Using VASP 6.6.1 and PBEsol+SOC, the band gap of 11 crystals that contain sulfur is calculated candidate by candidate until one reaches 1.16 eV within 0.10 eV. Before these calculations, all structures were relaxed with a different method, PBE. For every candidate, the mean atomic mass is known in advance:

| candidate | structure | mean atomic mass (u) |
|---|---|---|
| Zn2SeS | P3m1 | 60.45 |
| GeSnS2 | P4/mmm | 63.86 |
| Pb2SeS | P3m1 | 131.36 |
| SiS2 | I-42d | 30.74 |
| ZnPb2TeS2 | I4mm | 111.92 |
| SnS2 | I-42d | 60.94 |
| Mg2SeS | P3m1 | 39.91 |
| Cd2SeS | P3m1 | 83.96 |
| HgPb2TeS2 | I4mm | 134.45 |
| GeS2 | I-42d | 45.58 |
| Hg2SeS | P3m1 | 128.05 |

To guide the choice, we use a trend from earlier results for crystals that contain sulfur: those with a higher mean atomic mass mostly have a smaller band gap. To start, we take Mg2SeS, which gives 2.50 eV. To bring the value down, Cd2SeS is calculated (mean atomic mass 83.96 u, higher): 0.47 eV. The last two results, joined by a straight line, point to a mean atomic mass of about 68.99 u. Nearest among those left is GeSnS2 (63.86 u), which yields 0.00 eV. Against the rule of thumb, the result for GeSnS2 moved away from the target, so mean atomic mass is not all that counts. The search continues. To bring the value up, the next candidate has a lower mean atomic mass: Zn2SeS (60.45 u). It returns 1.17 eV. Here we have found the crystal in question, and no further run is needed.